Runs with PBEsol in the unnamed plane-wave code were used to locate the share of K replaced by Cs at which the volume per atom of KTlO (C2/m) equals 25.0 Å³ to within 0.2 Å³. Calculations can only be done at 0, 25, 50, 75 and 100 %.

The first run is at 0 % and gives 23.0 Å³. The first result, taken at the outermost setting, was under the target. The search can only move one way from there, so 25 % followed, giving 24.5 Å³. The direction was right, but the step was too small. Going further to 75 % gives 26.7 Å³. The target lies between the results at 25 % and 75 %, so the next run is at 50 %, between the two. It gives 25.7 Å³. The target of 25.0 Å³ lies between the results for the neighbouring settings 25 % and 50 %, but neither is within the tolerance. The closer one is 25 %, at 24.5 Å³. A straight line between the two results reaches the target at about 35 %.